Problem: from 9 films with (11-20) faces, find a crystal with an ionisation energy of 4.9 eV (tolerance 0.1 eV). The ionisation energy is computed with PBE in the unnamed plane-wave code for one candidate at a time.

Earlier calculations have already determined the band gap of each candidate. These values are listed here.

| candidate | crystal structure | film | band gap (eV) |
|---|---|---|---|
| Bi(11-20) | R-3m | 6.9 Å | 0.17 |
| GaInSb2(11-20) | P3m1 | 6.8 Å | 0.56 |
| CdSe(11-20) | NiAs type | 8.1 Å | 0.97 |
| NaBiS2(11-20) | R-3m | 16.3 Å | 1.59 |
| MgZnSeS(11-20) | P3m1 | 10.1 Å | 2.44 |
| CdHgTeSe(11-20) | P3m1 | 4.6 Å | 1.72 |
| KYS2(11-20) | R-3m | 6.1 Å | 1.81 |
| Hg3TeS2(11-20) | P3m1 | 4.4 Å | 1.24 |
| MgCdSe2(11-20) | R3m | 4.3 Å | 2.44 |

For films with (11-20) faces, earlier results indicate that a larger band gap mostly goes with a higher ionisation energy. The search uses this relation. The first candidate is MgZnSeS(11-20). Its ionisation energy comes out as 6.0 eV. A candidate with a smaller band gap should bring the value down. The next one is Hg3TeS2(11-20), whose band gap is 1.24 eV, and it gives 5.4 eV. The last two points, taken on a straight line, give about 0.24 eV as the band gap for the target. The nearest remaining crystal is Bi(11-20), at 0.17 eV, and it yields 4.4 eV. Joining the last two results by a straight line gives a band gap of about 0.71 eV for the target. Among those left, GaInSb2(11-20) is closest, at 0.56 eV, and it gives 4.9 eV. This crystal is the one sought, and the search ends.